The aim is to find the biaxial strain in the (001) plane at which ZrTiO4 (Cmmm) attains a strain normal to the plane of 1.39 % (tolerance 0.10 %). Calculations with PET-MAD-S 1.6 in UPET are used to answer this. Calculations are available only at the following settings: -2, -1, +1 and +2 %.

Starting at -1 %, the value obtained is 0.68 %. At this stage the result is too low. It is known that a crystal that is stretched in a plane usually gets thinner across it. The search therefore moves to -2 %, where the value is 1.41 %. This lies within the tolerance, and the search ends here.